Among 16 crystals that contain platinum, a crystal is sought whose longitudinal speed of sound lies within 0.060 km/s of 3.244 km/s. The longitudinal speed of sound is obtained candidate by candidate from EAM calculations in LAMMPS.

The known values of mean atomic mass for the candidates are collected in the table below.

```json
[
  {"candidate": "Fe3Co3Pt2", "structure": "Pmmm", "mean atomic mass (u)": 91.8},
  {"candidate": "CoCu5Pt", "structure": "Cm", "mean atomic mass (u)": 81.7},
  {"candidate": "FeNi4Pt3", "structure": "I4/mmm", "mean atomic mass (u)": 109.5},
  {"candidate": "AlCuPt2", "structure": "I-4m2", "mean atomic mass (u)": 120.2},
  {"candidate": "Au7Pt", "structure": "Fm-3m", "mean atomic mass (u)": 196.7},
  {"candidate": "Fe3Ni4Pt", "structure": "P4/mmm", "mean atomic mass (u)": 74.7},
  {"candidate": "Fe2Ni5Pt", "structure": "Pmmm", "mean atomic mass (u)": 75.0},
  {"candidate": "NiCu2Pt", "structure": "R-3m", "mean atomic mass (u)": 95.2},
  {"candidate": "Fe2Ni5Pt", "structure": "Pmm2", "mean atomic mass (u)": 75.0},
  {"candidate": "Fe2Ni2AuPt3", "structure": "Pmm2", "mean atomic mass (u)": 126.4},
  {"candidate": "Ti2Al5Pt", "structure": "P2", "mean atomic mass (u)": 53.2},
  {"candidate": "Cu3AgPt2", "structure": "Pm", "mean atomic mass (u)": 114.8},
  {"candidate": "NiCu5AgPt", "structure": "Pmm2", "mean atomic mass (u)": 84.9},
  {"candidate": "NiCu2Pt", "structure": "R3m", "mean atomic mass (u)": 95.2},
  {"candidate": "Co3PdPt2", "structure": "P3m1", "mean atomic mass (u)": 112.2},
  {"candidate": "AlAgPt2Mo12", "structure": "P2/m", "mean atomic mass (u)": 104.8}
]
```

Among crystals that contain platinum, earlier results indicate that a higher mean atomic mass mostly goes with a lower longitudinal speed of sound. The selection of candidates is guided accordingly.

1. The search started from Co3PdPt2, for which the calculated longitudinal speed of sound is 4.600 km/s.
2. The result lies above the target. Accordingly, Au7Pt was selected, whose mean atomic mass of 196.7 u is higher. Its calculation yielded 3.238 km/s.

The result matches the target of 3.244 km/s, so this is the crystal that was looked for.